The task was to find a crystal with a volume per atom of 24.8 Å³, within 0.7 Å³, among 13 crystals of space group P6/mmm. Calculations used PBEsol in Quantum ESPRESSO 7.5, one crystal after another.

For each candidate, the mean atomic mass was known in advance. The table gives it.

```
candidate,mean atomic mass (u)
LaMg3Si2,44.7
BaAu5,187.0
HfBe5,37.3
LiHgC12,25.1
SrPt6B2,142.2
ScBe5,15.0
TaB2,67.5
AlB2,16.2
NbB2,38.2
LaHg2,180.0
MgGa6Fe6,59.8
SrGa2,75.7
VB2,24.2
```

The choice followed earlier results for crystals of space group P6/mmm. In these, the volume per atom was mostly larger where the mean atomic mass was higher.

1. The first candidate was VB2. Its volume per atom came out as 7.7 Å³.
2. Below the target. A crystal with a higher mean atomic mass was needed. We took LaHg2 (180.0 u), which gave 25.3 Å³.

This was the crystal we were looking for. The search stopped.